The strain along [100] under uniaxial stress giving TiTa (Cmmm) a density of 10.868 g/cm³ (within 0.006 g/cm³) is sought. Each run uses MACE-MPA-0 in MACE 0.3.16. Runs are available only at -1.5, 0, +1.5 and +3 %.

Initial setting +3 %, result 10.752 g/cm³. Because stretching a crystal usually lowers its density, a value that is too low calls for a step toward +1.5 %. Run at +1.5 %: 10.795 g/cm³. From a linear fit to the last two runs, target near -1.0 %. Closest setting -1.5 % gives 10.869 g/cm³. The result is close enough to 10.868 g/cm³. Search ends.